# A search over crystals that contain germanium for a chosen Debye temperature

The task is to find, among 13 crystals that contain germanium, a crystal whose Debye temperature is 435 K to within 20 K. Each candidate is calculated in turn with LDA, using CP2K.

The table below lists the mean nearest-neighbour distance of every candidate, taken from earlier calculations.

\begin{tabular}{lr}
\hline
candidate & mean nearest-neighbour distance (Å) \\
\hline
GeSn (wurtzite) & 2.6014 \\
MoGeO4 (Cmmm) & 1.8802 \\
MgGeO3 (R-3) & 1.8790 \\
GeTe (rock salt) & 2.9448 \\
Ge3Sn (P-4m2) & 2.4888 \\
Ge5Sn2C (R3m) & 2.3111 \\
GeC (rock salt) & 2.1442 \\
Ge5SnC6 (P31m) & 1.9636 \\
Ge2SnS3 (Cm) & 2.5284 \\
SiGe7 (P-43m) & 2.3968 \\
Cr3Ge2 (P-6m2) & 2.2927 \\
Si5Ge3 (Amm2) & 2.3523 \\
CdGeAs2 (I-42d) & 2.4691 \\
\hline
\end{tabular}

Among crystals that contain germanium, earlier results show that the Debye temperature is mostly lower when the mean nearest-neighbour distance is larger, which gives us a sensible order in which to test the candidates. We begin the search with GeTe, obtaining a Debye temperature of 305 K. That falls short of the target, so we move to GeSn, which has a smaller mean nearest-neighbour distance of 2.6014 Å. The calculation gives 277 K. The rule of thumb fails for GeSn, whose result lies further from the target than before. The mean nearest-neighbour distance alone does not settle the matter, and we carry on. Because the value is below the target, we look for a smaller mean nearest-neighbour distance and take Ge5Sn2C (2.3111 Å). Its result is 344 K. A straight line through the last two results puts the target at a mean nearest-neighbour distance of about 1.9168 Å. Of the candidates left, MoGeO4 is closest, at 1.8802 Å. It gives 680 K. A straight line through the last two results puts the target at a mean nearest-neighbour distance of about 2.1944 Å. Nearest remaining: GeC (2.1442 Å), which gives 625 K. Too high. A crystal with a larger mean nearest-neighbour distance should bring us closer, so we try Cr3Ge2 with 2.2927 Å, which gives 438 K. The search among the crystals is complete, since this one meets the target of 435 K.